At which biaxial strain in the (0001) plane does the volume per atom of RuMo (WC type) come to 14.266 Å³, within 0.020 Å³? We answer this with LDA runs in SIESTA. We can run the calculations only at -0.8, 0, +0.8 and +1.6 %.

The run at 0 % gives 14.119 Å³. So far the value is too low, and stretching a crystal usually gives it more volume. This points to +0.8 % as the next setting. It gives 14.268 Å³. The result falls within the tolerance, and the search ends.